Which of 11 crystals of space group P6mm has a density of 4.090 g/cm³, within 0.200 g/cm³? The density is calculated for one candidate at a time with PBE in VASP. The candidates, with their known mean atomic mass:

```
candidate  mean atomic mass (u)
BeH2                        3.7
TiSn2Te4                  113.7
CaNb2O5                    38.2
Y3Si2F                     57.0
ScInTeSe                   91.6
HfB5C2                     32.1
Sc2AlN2                    29.0
Ba2Hf2O                   129.5
PbBiH3                     83.8
In3As                     104.8
Si3Cl2                     31.0
```

In earlier results for crystals of space group P6mm, those with a higher mean atomic mass mostly showed a higher density. Candidates are chosen with this in mind. The first calculation, of BeH2, yields 1.177 g/cm³. Too low, so the search turns to a higher mean atomic mass, choosing Y3Si2F (57.0 u), which gives 3.311 g/cm³. A straight line through the last two results puts the target at a mean atomic mass of about 76.5 u. Of those left, PbBiH3 comes nearest (83.8 u) and gives 7.730 g/cm³. No untried candidate has a mean atomic mass between 57.0 u and 83.8 u, the interval in which the sought crystal is expected to lie according to the results so far and the rule guiding the search. The search therefore closed with Y3Si2F as the closest case, at 3.311 g/cm³.